This section seeks the pressure for which CsO (Immm) attains a minimum direct gap of 1.888 eV, allowing a deviation of 0.010 eV. The minimum direct gap is calculated with PBE using VASP 6.6.1. Runs were possible at 0, 1, 2 and 4 GPa only, and the discussion below is confined to these settings.

The search begins at 0 GPa, where the result is 1.722 eV. With the initial run placed at the end of the range and its result lying below the target, every remaining candidate setting lies on a single side. Of these, 2 GPa is taken next, and it gives 1.888 eV. This lies within the tolerance, and the search therefore ends after two runs.